We ask at which strain along [100] under uniaxial stress the uniaxial stress of BaSrTi2O6 (Amm2) reaches -2.571 GPa, within 0.200 GPa, and answer this with calculations using PBEsol in Quantum ESPRESSO. Only the settings -1, -0.5, +0.5 and +1 % enter the calculations, so the answer must come from among them.

The search starts at +0.5 %, where the result is 1.159 GPa.

The search now has a value that is too high. Because more stretching needs more tensile stress, it turns to -1 %, and this run produces -2.576 GPa.

With this result inside the tolerance, the search concludes.

From an interpolation between the runs, exactly -2.571 GPa falls at about -0.998 %.